Crystals that contain tin: screening by effective hole mass

Among 13 crystals that contain tin, the one with an effective hole mass of 0.21 mₑ, within 0.05 mₑ, is sought. Candidates are calculated one after another with AM05, using VASP. The crystal structures were relaxed beforehand with r2SCAN, a different method from the one used for these values. Earlier calculations give the following values of band gap for the candidates.

| candidate | structure | band gap (eV) |
|---|---|---|
| SrAl2SnO6 | I-42m | 0.95 |
| MgTiZnSnO6 | R3 | 2.81 |
| HfSnS4 | Imma | 0.38 |
| Ba2ZrSnO6 | P4/mmm | 2.29 |
| ZrTiSnPb3O9 | Cm | 2.61 |
| SnAs2H5CI3 | Amm2 | 0.72 |
| ZrSnPb2O6 | P4mm | 2.32 |
| Si2Ge3SnN8 | Pm | 2.32 |
| MgAg2SnS4 | I-42m | 0.60 |
| Si4Ge5Sn | I-4 | 0.54 |
| SnH5CI3N2 | Amm2 | 0.81 |
| Ti2SnPb3O9 | Cm | 2.33 |
| WSnO5 | C2 | 2.23 |

Among crystals that contain tin, earlier calculations indicate that those with a larger band gap generally also have a larger effective hole mass, and the selection was made on this basis. The search begins with Si2Ge3SnN8, which gives 1.41 mₑ. Since the result is too high, SnH5CI3N2 is chosen next for its smaller band gap of 0.81 eV. Its calculated value is 0.12 mₑ. A straight line through the last two results puts the target at a band gap of about 0.92 eV. Of the remaining candidates, SrAl2SnO6 comes nearest, with 0.95 eV, and gives 1.17 mₑ. Within the set of candidates, the search produced no match. According to the results and the rule governing the search, a band gap between 0.81 eV and 0.95 eV would be required. No untried candidate has a value in this interval. The result closest to it was 0.12 mₑ, for SnH5CI3N2.